### Determination of the pressure at which WSiGe (I4mm) reaches a target minimum optical phonon frequency

The question is at which pressure the minimum optical phonon frequency of WSiGe (I4mm) equals 194.60 cm⁻¹, to within 1.00 cm⁻¹. It is answered by r2SCAN calculations carried out in GPAW. Runs are available only at the following settings: 0, 3, 6 and 12 GPa.

Run 1, at 0 GPa: 183.62 cm⁻¹. First run: boundary setting, value too low. Consequently only one direction is open. The next run, with 6 GPa, returns 194.63 cm⁻¹. This meets the target within the tolerance, which concludes the search.